### Locating a given band gap among crystals that contain bromine

This record addresses the following question: which of 8 crystals that contain bromine has a band gap of 2.8 eV, within 0.2 eV? The band gap is calculated for one candidate at a time with PBE+D3(BJ) in GPAW with local orbitals. The mean atomic mass, known for all candidates, is given in the table below.

```
candidate         mean atomic mass (u)
LiAgAu2Br8 (P-1)                    96
BeBrCl (Pccm)                       41
BeBr2 (Ibam)                        56
BeBrCl (Pban)                       41
BeBrCl (Pbam)                       41
BeBrCl (Ima2)                       41
CdBr2 (R-3m)                        91
SrPbAsBr (Pmm2)                    112
```

Earlier results for crystals that contain bromine show that those with a higher mean atomic mass mostly have a smaller band gap. This guides the choice of the next candidate. The first calculation, for BeBr2, yields 5.4 eV. As the result exceeds the target, the next candidate should have a higher mean atomic mass. CdBr2, with 91 u, yields 2.8 eV. The result is close enough to 2.8 eV, so this is the crystal that was looked for. The search took two runs.